The question was at which pressure the change in volume per atom of MgZnIN (R3m) reached −11.140 %, within 0.600 %. We answered it with PBE calculations in GPAW. Runs were possible only at 4, 8, 12 and 16 GPa.

At 4 GPa, the first run gave −5.640 %. The first run had used the setting at one end of the range. Its result was too high. Only settings on one side were left. The next was 12 GPa. It gave −12.846 %. One result at 4 GPa was on one side and one at 12 GPa on the other. We ran at 8 GPa, between them, and got −9.655 %. 8 GPa and 12 GPa were neighbouring settings. The target of −11.140 % lay between their results. Neither result was within the tolerance. The closer one was 8 GPa, at −9.655 %. A straight line between the two results reached the target at about 9.9 GPa.